**The minimum direct gap of crystals of space group P6_3/mmc: selecting a candidate with a desired value**

To find a crystal with a minimum direct gap of 1.8 eV, within 0.1 eV, among 14 crystals of space group P6_3/mmc, the candidates are calculated successively with LDA in GPAW 26.7.0.

The volume per atom of each candidate is known from earlier calculations and is listed below.

```
candidate	volume per atom (Å³)
KNbS2	18.864
Li3P	13.934
GaCuO2	10.791
K2Te	33.643
NaF	13.992
MoSe2	19.342
Li3Bi	19.716
MgO	10.695
BaLiSb	29.770
BaLiAs	25.703
YScO3	12.849
InTe	33.434
ScGaO3	10.863
WS2	17.099
```

The choice is guided by a trend in earlier results for crystals of space group P6_3/mmc: those with a larger volume per atom mostly show a smaller minimum direct gap. The search begins with Li3Bi, whose minimum direct gap is calculated to be 1.1 eV. To raise the result, the search moves to a smaller volume per atom, selecting WS2 (17.099 Å³). The value obtained is 1.9 eV. With this value, the crystal meets the target of 1.8 eV and the search is complete after two runs.